We run VASP with PBEsol on ScGa2InO6 (P-3m1) and change the biaxial strain in the (0001) plane until the density lands on 5.87 g/cm³, within 0.01 g/cm³. The settings we can actually compute are -2, -1, 0, +1 and +2 %, and that is the full list.

We begin with -2 %, which gives 5.94 g/cm³. Right now we are too high. Here the physics helps: stretching a crystal usually lowers its density. That points us to 0 %, which gives 5.82 g/cm³. Fitting a straight line to the last two results, we land at roughly -0.8 %. The closest setting is -1 %, and there we get 5.88 g/cm³. Close enough: the result sits within the tolerance, so the search ends here.